The aim was to find the biaxial strain in its plane at which the electron affinity of Pt4SnSe10 (single layer) reached 4.450 eV, within 0.005 eV. Each run was a PBEsol calculation in VASP. The settings open to the runs were limited to 0, +1, +2 and +3 %.

The first run, at +3 %, gave 4.524 eV. Starting from an extreme setting gave a value that was too high. With every remaining setting on one side, +2 % was tried next, and the result was 4.489 eV.

A straight line through the last two runs reached the target at about +0.9 %. The nearest available setting was +1 %, which gave 4.458 eV. Continuing the same way, the next run was made at 0 %, giving 4.435 eV. Between the adjacent settings 0 % and +1 %, the result passed through 4.450 eV without either value landing within the tolerance. The recorded best was +1 %, with 4.458 eV. On a straight line between the two results, the target would be reached at about +0.7 %.